**Finding the biaxial strain in the (11-20) plane that gives Cd2SeS (P3m1) a target mean nearest-neighbour distance**

For Cd2SeS (P3m1), the mean nearest-neighbour distance should come to 2.587 Å, within 0.003 Å. Calculations with Stillinger-Weber in LAMMPS 22 Jul 2025 determine the biaxial strain in the (11-20) plane needed. Calculations are available only at the following settings: -1.5, 0, +1.5 and +3 %.

Starting at 0 %, the run gives 2.550 Å.

So far the result is too low. It is known that stretching a crystal usually moves its atoms apart. The search therefore continues with +3 % and obtains 2.586 Å.

With this value inside the tolerance, no further runs are needed.